Calculations with PBE in VASP are used to identify, among 8 crystals that contain cadmium, a crystal with a Debye temperature of 114.9 K, within 5.0 K. Candidates are taken one at a time. The volume per atom of each candidate, known from earlier calculations, is listed in the following table.

| candidate | structure | volume per atom (Å³) |
|---|---|---|
| ZnCdO2 | P-4m2 | 14.56 |
| Zn3CdTe2Se2 | Cmm2 | 28.01 |
| ZnCd2Se3 | P3m1 | 27.69 |
| CaCd2As2 | P-3m1 | 24.81 |
| CdTe | NiAs type | 29.17 |
| CdHg2S3 | P3m1 | 26.72 |
| CaCdSn2O6 | R3 | 13.76 |
| CdPb3Se4 | Pm-3m | 28.57 |

In selecting candidates, use was made of the observation that crystals that contain cadmium with a larger volume per atom mostly have a lower Debye temperature, according to earlier results. The first candidate is CaCd2As2, with a calculated Debye temperature of 259.1 K. Since the result is too high, CdTe is chosen next for its larger volume per atom of 29.17 Å³. Its calculated value is 115.9 K. Its value lies within the tolerance, and it is thus the crystal sought.